The aim was a film height of 5.35 Å for Ga4Te2SeS (single layer), within 0.01 Å, by adjusting the share of Ga replaced by Al. All runs were PBEsol calculations in VASP. The set-up only allows runs at 0, 25, 50, 75 and 100 %, so I can't check any intermediate values.

Starting at 50 %, I obtained 5.25 Å. This falls short of the target. With only one point it is unclear in which direction to move, so the next run was at 100 %, which gave 5.35 Å. That falls within the tolerance, so no further runs were needed.